# Adjustment of share of Cd replaced by Zn to reach a specified lattice parameter a for MgCdTe2 (R3m)

The share of Cd replaced by Zn required for the lattice parameter a of MgCdTe2 (R3m) to reach 7.925 Å, within a tolerance of 0.010 Å, is located by a series of PBEsol runs in VASP 6.6.1. The accessible settings were limited to 0, 33.3, 66.7 and 100 %, and no intermediate values were considered.

A value of 7.830 Å results from the initial calculation at 33.3 %. The result is too low. Since a single run does not indicate which direction to take, a further calculation at 66.7 % is made, yielding 7.729 Å. The target is estimated at roughly 2 % by a straight line through the last two points. The calculation is performed at the nearest available setting, 0 %, giving 7.929 Å. The target of 7.925 Å is thus met within the tolerance, and no further runs were required.